In this part I wanted to find out which of 11 crystals of space group C2/m has a minimum optical phonon frequency of 152.2 cm⁻¹, within 4.0 cm⁻¹. I calculated the minimum optical phonon frequency for one candidate at a time with PBEsol in the unnamed plane-wave code.

The table below lists the bulk modulus of each candidate, taken from earlier calculations.

| candidate | bulk modulus (GPa) |
|---|---|
| YScN2 | 184.2 |
| NbW4Mo | 293.5 |
| Ba3MoO6 | 98.3 |
| ScIn2Cu3O6 | 137.4 |
| ScGa2Cu3O6 | 158.3 |
| Sc6InN7 | 207.6 |
| TiAl4Mo | 132.8 |
| Mo6C5 | 221.2 |
| ZnCd2C3N6 | 105.1 |
| Sc2Al2InN5 | 209.3 |
| ScAl2Cu3O6 | 167.9 |

My choice was guided by a trend in earlier results for crystals of space group C2/m: those with a higher bulk modulus mostly also have a higher minimum optical phonon frequency.

I began the search with TiAl4Mo and obtained 127.9 cm⁻¹. To bring the result up, I went to ScAl2Cu3O6, which has a higher bulk modulus (167.9 GPa). Its result was 70.7 cm⁻¹. Against my expectation, ScAl2Cu3O6 moved the result away from the target. So other things besides the bulk modulus must play a role, and I carried on. Since the result was below the target, I moved to a higher bulk modulus and tried Mo6C5 (221.2 GPa), which gave 110.6 cm⁻¹. Using the last two results for a linear estimate, I expected the target at a bulk modulus of about 276.8 GPa. Among the remaining crystals, NbW4Mo with 293.5 GPa was the nearest, and its result was 153.0 cm⁻¹. This crystal matches the target of 152.2 cm⁻¹ within the tolerance, which ended my search.